At which strain along [110] under uniaxial stress does the minimum direct gap of ZrO2 (P4_2/nmc) reach 5.62 eV, within 0.02 eV? We answer this with a series of HSE06 calculations in VASP. Before these calculations, the structures had been relaxed with PBEsol. Only the settings 0, +1.2, +2.4 and +3.6 % were available for the calculations, and any answer must be drawn from them.

A first calculation at +3.6 % gives 5.48 eV. With the first run at a limit of the range and its value too low, the search could move in one direction only. It turned next to +2.4 %, and the result was 5.61 eV. This meets the target of 5.62 eV within the tolerance, and the search stops.